So here's the problem: of 9 crystals with the Heusler structure, which one has a degree of spin polarisation near the Fermi level of 98 %, to within 4 %? We'll compute the degree of spin polarisation near the Fermi level one candidate at a time, with r2SCAN in VASP. Before these calculations, the crystal structures had already been relaxed with PBEsol.

We start with the mean atomic mass, which is known for all of them.

| candidate | mean atomic mass (u) |
|---|---|
| MnCo2Si | 50.2 |
| FeRu2Si | 71.5 |
| TbZn2Ga | 89.9 |
| CrAlCo2 | 49.2 |
| MnAlCd2 | 76.7 |
| MnAlAu2 | 119.0 |
| ZrGaCo2 | 69.7 |
| GaFe2Ru | 70.6 |
| MnPd2Ge | 85.1 |

For crystals with the Heusler structure, the mean atomic mass and the degree of spin polarisation near the Fermi level have mostly moved in opposite directions in earlier results: a higher mean atomic mass, a lower degree of spin polarisation near the Fermi level. That tells us where to look next.

We start with ZrGaCo2, and its degree of spin polarisation near the Fermi level comes out at 85 %.

We're under the target, so the next candidate should have a lower mean atomic mass. MnCo2Si has 50.2 u, and it comes out at 99 %.

Since the result is within the tolerance of the target value, this is the crystal we wanted.